Among 10 crystals that contain nitrogen, one with a band gap of 0.9 eV, within 0.1 eV, was sought. Candidates were calculated one after another with LDA, using Quantum ESPRESSO. The geometries used here came from an earlier relaxation with PBE. Below, the already known mean atomic mass is listed for every candidate.

```
candidate    structure  mean atomic mass (u)
AlN        zinc blende                    20
Y4AlInN6          Pmmm                    48
YScAl2N4          Cmmm                    30
Y2AlN3           P-3m1                    41
Zr2HfN3          P-3m1                    67
TiCr3N            R-3m                    44
Al2BN3          Cmc2_1                    18
Al3InN4           P3m1                    31
Mo3N2              R3m                    63
ZrHf2C2N          Imm2                    81
```

Earlier results for crystals that contain nitrogen showed that those with a higher mean atomic mass mostly had a smaller band gap, and this guided the choice of candidates.

The first candidate was AlN, whose band gap came out as 3.2 eV.

Too high. The search moved to a higher mean atomic mass and chose Y4AlInN6, at 48 u, which gave 0.9 eV.

As this crystal met the target of 0.9 eV, it was taken as the result of the search.